### Effective hole mass across crystals of space group P3m1 that contain tellurium: finding a crystal with a set value

We are given 14 crystals of space group P3m1 that contain tellurium and need one with an effective hole mass of 0.52 mₑ, to within 0.01 mₑ. Candidates are calculated one by one using GLLB-SC in GPAW. Before these calculations, all structures were relaxed with a different method, r2SCAN.

Here are the candidates together with their minimum direct gap, taken from earlier calculations.

```
candidate    minimum direct gap (eV)
Mg8TeSe3S4                       3.1
ZnCd3Te4                         1.3
Zn6Te3Se2S                       1.0
Zn5HgTe6                         0.9
Mg3Cd3Te5Se                      1.5
CdPbTe2                          2.1
MgSnTeSe                         0.8
ZnTe                             2.0
Zn4TeSeS2                        0.8
Zn3Cd3TeS5                       0.8
MgZnTeSe                         1.2
MgPbTeSe                         2.8
Zn4TeSe2S                        1.0
ZnCd3Te2Se2                      0.8
```

Here we rely on earlier results for crystals of space group P3m1 that contain tellurium, in which a larger minimum direct gap mostly goes together with a larger effective hole mass.

Starting with MgPbTeSe, the calculation gives an effective hole mass of 0.54 mₑ. To bring the result down, the search picks a crystal with a smaller minimum direct gap: CdPbTe2 (2.1 eV). It gives 0.52 mₑ. Since this crystal meets the target, the search is complete after two runs.